Task: find the biaxial strain in the (111) plane at which Ba2HfTiO6 (Fm-3m) has a maximum zone-centre phonon frequency without LO shift of 782 cm⁻¹ ± 1 cm⁻¹, using PBEsol in VASP 6.6.1. Only 0, +0.5, +1 and +1.5 % are available as settings for the runs.

Starting point: 0 %, giving 789 cm⁻¹. Since the first run, at an extreme setting, came out too high, the search can only move in one direction. +1 % is next and yields 773 cm⁻¹. The linear estimate from the last two runs is about +0.44 %, so the next run is at +0.5 %, the closest available setting: 781 cm⁻¹. That meets the target 782 cm⁻¹ within the tolerance. Search complete after three runs.

For reference, the following table collects the runs described above in the order in which they were made.

```
strain (%),"max. phonon at Γ, no LO shift (cm⁻¹)"
0,789
1,773
0.5,781
```